This part of the data set asks at which pressure the mean nearest-neighbour distance of SrCl2 (fluorite) reaches 3.033 Å, within 0.008 Å. The answer comes from calculations with PET-OMat-S in UPET. The data set contains runs for 0, 1.5, 3 and 4.5 GPa, and for no other settings.

The first run, at 0 GPa, gives 3.051 Å.

We know that pressure usually brings the atoms closer together. With the value so far too high, the next run is placed at 3 GPa. It gives 2.975 Å.

One of the runs at 0 GPa and 3 GPa is above the target and the other below, so 1.5 GPa is tried next. It gives 3.010 Å.

The search ends without a match. Of the available settings, 0 GPa and 1.5 GPa are neighbours, and their results fall on either side of 3.033 Å. Neither lies within the tolerance. The nearer one is 0 GPa, at 3.051 Å. Interpolating linearly between them gives about 0.7 GPa for the target.